To find the strain along [1-100] under uniaxial stress that brings the minimum direct gap of LaGaO3 (R-3c) to 5.15 eV (within 0.01 eV), I ran a series of B1WC calculations with VASP 6.6.1. The crystal structures were relaxed beforehand with r2SCAN, not with the method used for these values. The choice is limited to 0, +1.2, +2.4 and +3.6 %, so any answer has to be one of those.

A first calculation at 0 % comes out at 5.35 eV. Too high on the first try, and that try was already at one end of the range. So the remaining candidates all lie on one side, and the next run uses +2.4 %, giving 5.15 eV. The result is within the tolerance around the target, which ends the search after two runs.